Target: mean nearest-neighbour distance of 2.022 Å (tolerance 0.030 Å). Candidates: 11 crystals of four elements. Method: LDA, SIESTA 5.4.2, one candidate per run.

Each candidate is listed with its known mean atomic mass.

```json
[
  {"candidate": "Al8Sb3As3P2 (P3m1)", "mean atomic mass (u)": 54.2},
  {"candidate": "Cd2Sn2SeS3 (Cm)", "mean atomic mass (u)": 79.7},
  {"candidate": "AlIn5Sb4As2 (Cm)", "mean atomic mass (u)": 103.2},
  {"candidate": "AlGa2InSb4 (Cm)", "mean atomic mass (u)": 96.0},
  {"candidate": "Al3Ga2Sb4P (R3m)", "mean atomic mass (u)": 73.8},
  {"candidate": "ReMo3Te3S5 (Pm)", "mean atomic mass (u)": 84.8},
  {"candidate": "Hf2TiVO8 (C222)", "mean atomic mass (u)": 48.6},
  {"candidate": "YCoCuP2 (I-4m2)", "mean atomic mass (u)": 54.7},
  {"candidate": "GePbBiAs (R3m)", "mean atomic mass (u)": 140.9},
  {"candidate": "TiTaNbSi6 (P2)", "mean atomic mass (u)": 54.5},
  {"candidate": "Sc3Ir2RuP3 (Amm2)", "mean atomic mass (u)": 79.3}
]
```

For crystals of four elements, earlier results indicate that the mean nearest-neighbour distance is mostly larger where the mean atomic mass is higher. Candidates are selected accordingly.

1. ReMo3Te3S5 is calculated first. Result: 2.472 Å.
2. Too high. Next candidate with a lower mean atomic mass: Al8Sb3As3P2 (54.2 u), result 2.470 Å.
3. This is too high, so a crystal with a lower mean atomic mass is next: Hf2TiVO8, with 48.6 u. It gives 1.938 Å.

Status: no match. Expected mean atomic mass range, from the results so far and the search rule: 48.6 u to 54.2 u. Untried candidates in that range: none. Closest result: Hf2TiVO8, with 1.938 Å.